# The mean nearest-neighbour distance of WMoN2 (Pmm2) as a function of biaxial strain in the (100) plane, and where it hits the target

Target: a mean nearest-neighbour distance of 2.1617 Å for WMoN2 (Pmm2), with a tolerance of 0.0020 Å. The setting to vary is the biaxial strain in the (100) plane, and the calculations use r2SCAN in the unnamed code. The settings available for the runs are -3, -2, -1 and 0 %, and no others.

At 0 %, the first result is 2.1651 Å.

Our value is too high, and stretching a crystal usually moves its atoms apart. The search therefore moves to -2 %, where we get 2.1460 Å.

With -2 % and 0 % on either side of the target, we try -1 % in between and get 2.1555 Å.

We end the search without a match. The neighbouring settings -1 % and 0 % bracket the target of 2.1617 Å, yet both miss the tolerance. 0 % comes closest, giving 2.1651 Å, and a linear estimate puts the target at about -0.4 %.